### Linear thermal expansion coefficient at 300 K among crystals of space group Fm-3m

Which of 14 crystals of space group Fm-3m has a linear thermal expansion coefficient at 300 K of 14.34 ×10⁻⁶/K, within a tolerance of 0.90 ×10⁻⁶/K? To answer this, the linear thermal expansion coefficient at 300 K is computed for each candidate in turn with PET-OMAD-S in UPET.

For each candidate the shear modulus is known from prior calculations, as set out below.

| candidate | shear modulus (GPa) |
|---|---|
| Ta3Mo | 34.6 |
| Cs2InAgCl6 | 12.2 |
| Sc6In2CN | 82.8 |
| Sr2FeH6 | 31.2 |
| LiScAl6 | 53.0 |
| Ba2ZnTeO6 | 62.9 |
| Ba2TiSnO6 | 98.8 |
| Nb3Mo | 36.6 |
| Ba2NbAlO6 | 96.3 |
| Mg2FeH6 | 62.4 |
| TaMo3 | 84.3 |
| RbKMg2F6 | 45.3 |
| CrMo3 | 88.0 |
| LaYSn6 | 14.2 |

Earlier results for crystals of space group Fm-3m show that those with a higher shear modulus mostly have a smaller linear thermal expansion coefficient at 300 K, and this tendency guides the choice of candidates.

The search begins with Ba2TiSnO6, for which the calculation gives 9.67 ×10⁻⁶/K. Because this value is below the target, the next calculation concerns TaMo3, whose shear modulus is lower, at 84.3 GPa. It returns 5.23 ×10⁻⁶/K. For TaMo3, the result moved away from the target in spite of the rule of thumb. Evidently the shear modulus is not all that matters, and further candidates are considered. As the result is too low, RbKMg2F6 is chosen next, its shear modulus of 45.3 GPa being lower. It produces 19.02 ×10⁻⁶/K. According to a straight line through the two most recent results, the target corresponds to a shear modulus of about 58.5 GPa. The candidate closest to this value is Mg2FeH6, with 62.4 GPa, and it produces 26.91 ×10⁻⁶/K. Against the expectation from the rule of thumb, Mg2FeH6 gives a value further from the target. The shear modulus is therefore not the sole factor, and the search proceeds. As the result is too high, Sc6In2CN is chosen next, its shear modulus of 82.8 GPa being higher. It produces 7.59 ×10⁻⁶/K. This result is too low, so a crystal with a lower shear modulus is taken next: Ba2ZnTeO6, whose shear modulus is 62.9 GPa. It gives 13.76 ×10⁻⁶/K. With this value the search is complete, as this crystal meets the requirement.